This search looks for the biaxial strain in the (0001) plane that gives MoSeS (P-6m2) a band gap of 0.26 eV, within 0.03 eV. Each run is a calculation with LDA in GPAW. The calculations could be run only at -2, -1, 0, +1 and +2 %.

The search begins at -1 %, which gives 0.75 eV. So far the value is too high. To learn which way to move, we also run at +1 %. That gives 0.47 eV. A linear estimate from the last two runs puts the target near +2.5 %. We run at +2 %, the nearest setting. The result is 0.27 eV. It lies within the tolerance of the target. No further run is needed.